The task is to find the biaxial strain in the (001) plane at which GeSn (C2/m) has a mean nearest-neighbour distance of 2.763 Å, to within 0.002 Å. The calculations use PET-OMAD-S in UPET. Our choice is restricted to 0, +0.75, +1.5 and +2.25 %, because these are the only settings at which a run can be done.

We start at 0 % and obtain 2.731 Å. At this point the value is too low. Recall that stretching a crystal usually moves its atoms apart. Following this, we move to +0.75 %, which gives 2.741 Å. A straight line through the last two runs reaches the target at about +2.40 %. The nearest setting available is +2.25 %, and it gives 2.764 Å. That is within the tolerance, and the search ends here.